Mean nearest-neighbour distance of ZrO2 (Pca2_1) as a function of strain along [010] under uniaxial stress

Target: a mean nearest-neighbour distance of 2.0613 Å (tolerance 0.0020 Å) for ZrO2 (Pca2_1), adjusted through the strain along [010] under uniaxial stress. Method: PBE, VASP. The computed settings are restricted to -3, -1.5, 0, +1.5 and +3 %.

The first run, at 0 %, gives 2.0774 Å. The value obtained so far is too high, and stretching a crystal usually moves its atoms apart. The search therefore moved to −1.5 %, where the result is 2.0686 Å. Drawing a straight line through the last two points places the target at about −2.7 %. The run at −3 %, the nearest available setting, gives 2.0605 Å. The deviation from the target of 2.0613 Å is within the tolerance, and the search ends after three runs.